Finding the right pressure for a chosen density in Sn3PbS4 (R-3m)

The goal is a density of 6.16 g/cm³ for Sn3PbS4 (R-3m), give or take 0.03 g/cm³. The question is what pressure gets there. We use PBE calculations in Quantum ESPRESSO to find out. Runs were possible at a fixed set of settings only. These were 0, 1.5, 3, 4.5 and 6 GPa.

The search begins at 0 GPa, with a result of 5.63 g/cm³.

It is known that pressure raises the density. With the value too low, the search turns to 3 GPa. The result there is 5.92 g/cm³.

A linear estimate puts the target at roughly 5.5 GPa. We try 6 GPa, the nearest setting, and get 6.18 g/cm³.

The target is reached, and the search ends after three runs.

Below is a list of every run, from first to last.

```json
[
  {"pressure (GPa)": 0, "density (g/cm³)": 5.63},
  {"pressure (GPa)": 3, "density (g/cm³)": 5.92},
  {"pressure (GPa)": 6, "density (g/cm³)": 6.18}
]
```